For Pt2Si (I4/mmm), the biaxial strain in the (001) plane is sought that gives a Fermi velocity of 8.342 ×10⁵ m/s to within 0.300 ×10⁵ m/s. Each setting is evaluated with r2SCAN in the unnamed code. Because the runs were restricted to -3, -1.5, 0, +1.5 and +3 %, intermediate settings are not considered here.

For the first run, at 0 %, the value obtained is 11.177 ×10⁵ m/s.

With the result above the target and no direction yet known, a second run at +1.5 % is needed. It gives 8.541 ×10⁵ m/s. The result is close enough to the target value of 8.342 ×10⁵ m/s, so the search ends after two runs.